Among 14 crystals of space group R-3m, which reaches a Fermi velocity of 3.3 ×10⁵ m/s to within 0.2 ×10⁵ m/s? GPAW calculations with PBEsol, one candidate at a time, will tell. Before the property calculations, each structure was relaxed with PBE. The mean atomic mass of each candidate is already known:

\begin{tabular}{lr}
\hline
candidate & mean atomic mass (u) \\
\hline
SnBi & 164 \\
CrPtO2 & 70 \\
TiMoC2 & 42 \\
HgPSe2 & 97 \\
HgSbSe2 & 120 \\
HgAsSe2 & 108 \\
HfVGe2 & 94 \\
TiNbC2 & 41 \\
Al2TeN & 49 \\
AlCo & 43 \\
TaWC2 & 97 \\
FePd & 81 \\
Fe2SO & 40 \\
TiCu & 56 \\
\hline
\end{tabular}

Earlier results for crystals of space group R-3m show that those with a higher mean atomic mass mostly have a higher Fermi velocity. This guides the choice of candidates. Starting with HgPSe2, the Fermi velocity comes out at 6.6 ×10⁵ m/s. The value exceeds the target, so the next candidate has a lower mean atomic mass. Al2TeN, at 49 u, gives 7.8 ×10⁵ m/s. With Al2TeN the result moved the wrong way, which shows that the mean atomic mass does not account for everything. Since that is too high, Fe2SO, with a lower mean atomic mass of 40 u, is next. Result: 1.4 ×10⁵ m/s. Linear estimate: mean atomic mass ≈ 43 u. Closest remaining candidate: AlCo, at 43 u. Result: 3.3 ×10⁵ m/s. This crystal is the one sought, and the search ends here.